### Searching crystals that contain manganese for a target mean nearest-neighbour distance

Which of 10 crystals that contain manganese has a mean nearest-neighbour distance of 1.866 Å, within 0.030 Å? We calculate the mean nearest-neighbour distance candidate by candidate with PBEsol in VASP. The mean atomic mass is already known for every candidate. The table lists it:

```
candidate	structure	mean atomic mass (u)
Mn2ZnAl	P4/mmm	50.6
Mn3Ga	Cu3Au type	58.6
MnSi	CsCl type	41.5
Mn3BN3	P4/mmm	31.1
MnGaAgPt	F-43m	106.9
MnCuO2	C2/m	37.6
MnCoNiPd	P4mm	69.7
HfMnSi	Pnma	87.2
MgMnTe2	P-4m2	83.6
MnCoNi2	P3m1	57.8
```

Among crystals that contain manganese, a higher mean atomic mass mostly goes with a larger mean nearest-neighbour distance, according to earlier results. We use this to pick the next candidate. For MnCoNi2, the first candidate, we obtain a mean nearest-neighbour distance of 2.400 Å. Too high. Next comes Mn3BN3, with a lower mean atomic mass of 31.1 u. We obtain 1.761 Å. From a linear estimate through the last two points, the target lies at a mean atomic mass of about 35.5 u. MnCuO2, at 37.6 u, comes closest and returns 1.849 Å. For MnCuO2 the value is 1.849 Å, close enough to 1.866 Å. The search takes three runs.